## Finding the right biaxial strain in the (111) plane for a chosen in-plane stress in Mg2AgAu (Heusler)

Calculations with LDA, run in the unnamed plane-wave code, are used here to find the biaxial strain in the (111) plane that brings the in-plane stress of Mg2AgAu (Heusler) to -6.4 GPa within 0.6 GPa. Runs are possible at -3, -1.5, +1.5 and +3 %, and at no other settings.

The first run, at -1.5 %, gives -3.1 GPa.
The result so far is too high, and physics points the way: more stretching needs more tensile stress. Moving accordingly to -3 % gives -6.6 GPa.
That meets the target within the tolerance, so no further runs are needed.